The question for Pb6SeS5 (P-3m1) is at which biaxial strain in the (0001) plane its density reaches 7.364 g/cm³, within 0.010 g/cm³. I am answering it with PBE calculations in GPAW. My runs are restricted to 0, +1.5, +3 and +4.5 %.

At +3 % I get 7.258 g/cm³.
The value so far was too low. Since stretching a crystal usually lowers its density, I moved to 0 %, on the side this points to, and obtained 7.467 g/cm³.
On a linear estimate through the last two runs, the target lies at about +1.5 %. I used +1.5 %, the nearest available, and obtained 7.359 g/cm³.
This is within the tolerance, so I stopped the search after three runs.